Search for the strain along [001] under uniaxial stress that gives Al6CuRu5 (Cmmm) the wanted density

The aim is to find the strain along [001] under uniaxial stress at which Al6CuRu5 (Cmmm) has a density of 7.777 g/cm³ (within 0.005 g/cm³), using PET-OMAD-S calculations carried out with UPET. At -3.6, -2.4, -1.2 and 0 %, and at no other setting, runs could be performed.

The first run, at 0 %, gives 7.708 g/cm³. Because stretching a crystal usually lowers its density, a result that is too low points to -2.4 % as the next setting. That run gives 7.774 g/cm³. With this value inside the tolerance, the search is complete.